Selecting from crystals that contain selenium by minimum direct gap

There are 9 crystals that contain selenium to choose from. We want a minimum direct gap of 0.407 eV, with a tolerance of 0.030 eV. SIESTA computes one candidate at a time with LDA.

We already know the mean atomic mass of every candidate. The table lists these values.

| candidate | mean atomic mass (u) |
|---|---|
| Cd4HgSe5 (Imm2) | 104.51 |
| Mo2SeS3 (P2_1/m) | 61.18 |
| Mo2Se3S (P-6m2) | 76.81 |
| MgCdSe2 (P-3m1) | 73.66 |
| Ga4Te2SeS (P3m1) | 80.64 |
| CuBiSeO (P4/nmm) | 91.87 |
| CdPb4Se5 (I4/mmm) | 133.61 |
| Cd5Se4S (R3m) | 91.00 |
| Al2Se3 (P-3m1) | 58.18 |

The choice rests on earlier results for crystals that contain selenium. There, a higher mean atomic mass mostly comes with a smaller minimum direct gap. First candidate: Cd4HgSe5, with a minimum direct gap of 0.197 eV. Too low. The next candidate needs a lower mean atomic mass. We take CuBiSeO, at 91.87 u. The result is 0.416 eV. This crystal is the one we were looking for. The search ends.